This search covers 12 crystals of space group P6_3/mmc. The target density is 6.335 g/cm³, with a tolerance of 0.200 g/cm³. One candidate at a time is calculated with SevenNet-0, using SevenNet.

For every candidate, the mean atomic mass is known beforehand. The following table gives it.

| candidate | mean atomic mass (u) |
|---|---|
| LaCuSn | 107.1 |
| CeCuSn | 107.5 |
| InAu2 | 169.6 |
| Cd2Bi | 144.6 |
| Mn3Ge | 59.4 |
| MgO | 20.2 |
| CaAgAs | 74.3 |
| Ta2V3Si | 90.5 |
| V2Mo | 65.9 |
| V2AlC | 35.2 |
| Ti2InN | 56.1 |
| AlAuSe2 | 95.5 |

Within crystals of space group P6_3/mmc, crystals with a higher mean atomic mass mostly show a higher density. This comes from earlier results. It guides which candidate we try.

1. We start with AlAuSe2. The calculation gives 6.598 g/cm³.
2. This result is too high. A crystal with a lower mean atomic mass is tried next. That is Ta2V3Si, with a mean atomic mass of 90.5 u. It gives 10.142 g/cm³.
3. Against the rule of thumb, Ta2V3Si moved the value away from the target. The mean atomic mass is therefore not the only thing that matters. The search proceeds. Since the result is too high, the next candidate has a lower mean atomic mass. It is V2AlC, whose mean atomic mass is 35.2 u. The calculation gives 4.845 g/cm³.
4. The last two results define a straight line. That line reaches the target at a mean atomic mass of about 50.8 u. Of the candidates left, Ti2InN is nearest (56.1 u). It yields 6.396 g/cm³.

This is within the tolerance of the target. This crystal is the one we were looking for.